Using UPET 0.3.1 with PET-MAD-S 1.6, we vary the pressure for NiAs (NiAs type) until its volume per atom comes to 13.781 Å³, within 0.040 Å³. The setting can take the values 0, 2.5, 5 and 10 GPa, and runs at intermediate settings are not possible.

The first run, at 10 GPa, gives 13.168 Å³. Setting 2.5 GPa is tried next and gives 13.783 Å³. The choice follows from the last result being too low, since pressure lowers the volume per atom. That meets the target of 13.781 Å³ within the tolerance. The search ends after two runs.